The volume per atom of 16 crystals of four elements is computed candidate by candidate at the r2SCAN level in VASP 6.6.1 until a value of 9.581 Å³ within 0.800 Å³ is obtained. The table below lists the previously known mean atomic mass of each candidate.

| candidate | structure | mean atomic mass (u) |
|---|---|---|
| Ca12Si3SnO4 | Im-3m | 37.39 |
| HfTaAlC | P6_3mc | 99.61 |
| Sc2AlGa3N6 | P2/m | 34.18 |
| Ti4Pb2O9F2 | C2/m | 46.34 |
| In2CuAuS4 | I-4 | 77.30 |
| HfSi2GeO8 | P3m1 | 36.27 |
| Na6SbAsO8 | P23 | 28.91 |
| Ge6SnPbTe8 | Cm | 111.41 |
| Cs2SnPbCl6 | Fm-3m | 80.44 |
| La4ZrSi2O12 | R-3 | 47.11 |
| Rb2NaScF6 | Fm-3m | 35.29 |
| RbSn4P3O12 | F-43c | 42.26 |
| HfTa3Al2C2 | P3m1 | 99.92 |
| ZrHfSi2O8 | Immm | 37.82 |
| Hg4Sn2TeS5 | P3m1 | 110.64 |
| Al2In2BiAs3 | Pm | 89.67 |

In previous results for crystals of four elements, the mean atomic mass and the volume per atom tend to rise together, so a higher mean atomic mass is taken to indicate a larger volume per atom when candidates are selected. Cs2SnPbCl6 is calculated first and gives 35.422 Å³. The result lies above the target, and the next candidate is therefore Sc2AlGa3N6, whose mean atomic mass is lower at 34.18 u. A value of 9.982 Å³ is obtained. This crystal is therefore the one sought, and the search was ended after two runs.